### Determination of the biaxial strain in the (111) plane that yields a prescribed volume per atom in HgSe (zinc blende)

At which biaxial strain in the (111) plane does the volume per atom of HgSe (zinc blende) come to 28.419 Å³, within 0.070 Å³? This is determined below with PBEsol+D3(BJ)-ATM in the unnamed plane-wave code. The settings considered here are restricted to -2.4, -1.2, 0, +1.2 and +2.4 %.

Starting at 0 %, the calculation gives 28.045 Å³. It is known that stretching a crystal usually gives it more volume. With the current value too low, the calculation was therefore repeated at +2.4 %, which yielded 28.725 Å³. From a straight line through the two most recent results, the target is expected at about +1.3 %. The run is made at +1.2 %, the nearest available setting, and gives 28.378 Å³. With this value, the target of 28.419 Å³ is met within the tolerance, so the search was ended after three runs.